**Searching among oxygen-doped crystals for a given substitution energy**

We look for a substitution energy of −3.312 eV, within 0.080 eV, among 9 oxygen-doped crystals. The candidates are calculated one after the other with LDA, run in the unnamed plane-wave code. We start from values found in earlier calculations. The following table gives the distance to the site's neighbours for each candidate.

```
candidate  crystal structure                                                              defect  mean distance to neighbours (Å)
Y2ScAlN4                R-3m                                           O-doped, cell of 32 atoms                           2.3072
Sc3InN4                 Cmmm                                           O-doped, cell of 32 atoms                           2.2834
Hf4CN2                I4/mmm                                           O-doped, cell of 35 atoms                           2.2936
YIn3N4                 Pm-3m                                           O-doped, cell of 32 atoms                           2.3898
Al2Ga2PN3                 Pm                                           O-doped, cell of 32 atoms                           2.1412
Cs2HgF4               I4/mmm  O-doped, −1.5% biaxial strain in the (001) plane, cell of 35 atoms                           1.9914
YSc2In2N5               Imm2                                           O-doped, cell of 30 atoms                           2.3210
MoN                   P6_3mc                                           O-doped, cell of 32 atoms                           2.2040
Ti6C5N                  C2/m                                           O-doped, cell of 36 atoms                           2.1612
```

For oxygen-doped crystals, earlier results suggest a pattern. Where the distance to the site's neighbours is larger, the substitution energy is mostly lower. We let this guide the search.

The search opens with O-doped Sc3InN4, whose substitution energy turns out to be −2.856 eV. We are above the target, so the next crystal should have a larger distance to the site's neighbours. O-doped Y2ScAlN4 fits, with 2.3072 Å, and gives −3.292 eV. We are now within the tolerance, so this is the crystal the search was meant to find.